Which share of Cu replaced by Ag gives Cu3Rh (Cmmm) a mean nearest-neighbour distance of 2.59 Å, within 0.01 Å? We answer this with PET-OMat-S calculations in UPET. Runs are available at 0, 33.3, 66.7 and 100 % and at no other setting, so the answer must be one of these.

We begin at 66.7 %, which gives 2.75 Å. The value lies above the target. A single run gives no direction, so we add a second run at 100 %, which gives 2.80 Å. This step takes us further from the target, so we try 0 % on the opposite side. It gives 2.59 Å. The result matches 2.59 Å within the tolerance, which ends the search.